Searching films that contain lead for a target minimum direct gap

The task is to find which of 12 films that contain lead has a minimum direct gap of 0.5 eV, within 0.1 eV. The minimum direct gap is calculated for one candidate at a time, with PBEsol in VASP 6.6.1.

Each candidate already has a calculated mean nearest-neighbour distance. The values are as follows.

| candidate | crystal structure | film | mean nearest-neighbour distance (Å) |
|---|---|---|---|
| CaPbTe2(11-20) | R-3m | 6.8 Å | 3.1047 |
| PbSe(110) | rock salt | 8.6 Å | 2.8468 |
| Pb3Te2Se(001) | Immm | 13.4 Å | 3.0104 |
| Pb3TeSe2(110) | P2/m | 3.8 Å | 2.8149 |
| Sn2Pb3Se4S(11-20) | R3m | 8.5 Å | 2.7644 |
| HgPb3Te3Se(010) | Amm2 | 6.1 Å | 2.8157 |
| PbS(001) | rock salt | 18.0 Å | 2.7865 |
| Pb3SeS2(001) | Immm | 12.7 Å | 2.7872 |
| PbSnS2(100) | C2/m | 8.2 Å | 2.6456 |
| Pb3C3S2O7(010) | – | 8 Å, S at the surface | 1.5813 |
| PbF2(111) | fluorite | 13.6 Å | 2.4671 |
| PbCl2(010) | Pnma | 4.5 Å | 2.7736 |

Earlier results cover films that contain lead. In them, a smaller minimum direct gap usually accompanies a larger mean nearest-neighbour distance. That trend guides which candidate comes next.

The first candidate is PbSe(110). Its minimum direct gap comes out at 1.1 eV. That is too high. The next candidate has a larger mean nearest-neighbour distance. It is Pb3Te2Se(001), with a mean nearest-neighbour distance of 3.0104 Å. It gives 0.5 eV. It matches the target of 0.5 eV. The search stops after two runs.